Using the pressure to reach a given volume per atom for InPd2Ge (C222)

At what pressure does the volume per atom of InPd2Ge (C222) reach 15.971 Å³, to within 0.070 Å³? We answer this with calculations using PET-MAD-S 1.6 in UPET. The runs are restricted to 0, 2.5, 5, 7.5 and 10 GPa, and no other settings can be used.

The first calculation is made at 0 GPa and gives 17.333 Å³. The value so far is too high. Since pressure lowers the volume per atom, the next setting should be 5 GPa, which gives 16.583 Å³. From a straight line through the two most recent points, the target lies near 9.1 GPa. At 10 GPa, the nearest available setting, the result is 16.000 Å³. The target of 15.971 Å³ is met within the tolerance, and the search ends here.

The runs discussed so far are summarised below, in the order in which they were performed.

| pressure (GPa) | volume per atom (Å³) |
|---|---|
| 0 | 17.333 |
| 5 | 16.583 |
| 10 | 16.000 |